The task is to find which of 8 crystals of space group Imm2 has a minimum direct gap of 1.28 eV, within 0.10 eV. The minimum direct gap is calculated for one candidate at a time with LAK in VASP 6.6.1. The crystal structures were relaxed beforehand with PBE. The following table gives the known mean atomic mass of each candidate.

```
candidate    mean atomic mass (u)
SnPb4Te4Se                    154
Ga2InN3                        49
Al4GaIn2P7                     45
Al6GaSbAs6                     57
Hg4PbS5                       117
AlB2N3                         15
SrHfAl2O6                      42
Al2GaIn2Sb5                    96
```

In earlier work on crystals of space group Imm2, crystals with a higher mean atomic mass have mostly shown a smaller minimum direct gap. The next candidate is chosen with this in mind.

1. Starting with SrHfAl2O6, the result was 4.74 eV.
2. The result exceeds the target. The next candidate is therefore SnPb4Te4Se, whose mean atomic mass is higher at 154 u. Its result was 0.81 eV.
3. The result falls short of the target. The next candidate is therefore Hg4PbS5, whose mean atomic mass is lower at 117 u. Its result was 1.20 eV.

This identifies the crystal in question, and no further candidates were examined.